Among 11 crystals of space group P3m1, one with a volume per atom of 30.14 Å³ within 0.70 Å³ is sought. Each candidate is calculated separately using vdW-DF-cx in SIESTA. The following table gives the known mean atomic mass of every candidate.

| candidate | mean atomic mass (u) |
|---|---|
| BiAsTe | 137.2 |
| ZrHfCN | 73.9 |
| Ag2AuSn | 132.9 |
| CrWSe2S2 | 76.3 |
| Ga2InBi2Sb | 132.3 |
| In3SbAs2 | 102.7 |
| TaWSi | 131.0 |
| GaIn3N4 | 58.8 |
| TiPd4Te6Se4 | 103.7 |
| Al3NiRhIr | 72.5 |
| PtSeO | 96.7 |

The choice was guided by earlier results for crystals of space group P3m1, in which a higher mean atomic mass mostly comes with a larger volume per atom. The search begins with TiPd4Te6Se4, which gives 23.19 Å³. The value is below the target, and TaWSi, with a higher mean atomic mass of 131.0 u, is tried next. It gives 16.48 Å³. The value for TaWSi is further from the target than expected from its mean atomic mass, which shows that mean atomic mass is not all that counts. Since the value is too low, the next candidate should have a higher mean atomic mass. Ag2AuSn (132.9 u) is chosen and gives 19.28 Å³. Since the value is too low, the next candidate should have a higher mean atomic mass. BiAsTe (137.2 u) is chosen and gives 30.05 Å³. The search ends here, as this crystal fits the target. In total, four runs were made.